# On the biaxial strain in its plane required for a given ionisation energy of ScAlCl6 (single layer)

This section seeks the biaxial strain in its plane that brings the ionisation energy of ScAlCl6 (single layer) to 8.13 eV within 0.01 eV, using a series of PBEsol calculations in Quantum ESPRESSO. The set of settings at which calculations were possible is limited to 0, +0.75, +1.5 and +3 %.

A first run is made at 0 %, giving 8.01 eV.
A value that is too low at an extreme setting leaves only one direction open. Accordingly, +0.75 % was examined next, and it gave 8.05 eV.
The value approached the target without reaching it, so the setting is taken further, to +1.5 %, where the result is 8.08 eV.
A linear estimate from the last two runs places the target near +2.75 %. The closest setting that can be used is +3 %, and there the value is 8.13 eV.
Since this agrees with the target of 8.13 eV to within the tolerance, the search concludes after four runs.